This search fixes the biaxial strain in the (001) plane for which CdPbTe2 (C2/m) reaches a mean nearest-neighbour distance of 3.069 Å, give or take 0.002 Å. Calculations: PBEsol, VASP 6.6.1. The only settings we can calculate are -1.5, -1, -0.5 and 0 %.

The run at 0 % gives 3.072 Å. We know that stretching a crystal usually moves its atoms apart. With the value too high, the next setting is -1 %, and it returns 3.053 Å. The runs at -1 % and 0 % enclose the target. At -0.5 %, between the two, we obtain 3.063 Å. The available settings offer no match. -0.5 % and 0 % are neighbours whose results enclose 3.069 Å, and both miss it by more than the tolerance. The nearest is 0 %, which gives 3.072 Å, and a straight line between the results crosses the target near -0.17 %.